We want to find the pressure at which AlNiCu2 (F-43m) has a mean nearest-neighbour distance of 2.5048 Å, with a tolerance of 0.0020 Å. To do this, we run rVV10 calculations in the unnamed code at several settings. Runs were not possible at arbitrary settings. We could use 0, 1.5, 3 and 6 GPa and no others.

A first run at 0 GPa returns 2.5125 Å.

The result so far is too high. Since pressure usually brings the atoms closer together, the next setting should lie on the side that corrects this, so we ran 1.5 GPa, which gave 2.5044 Å.

This meets the target within the tolerance, and the search stops here. All together, two runs were made.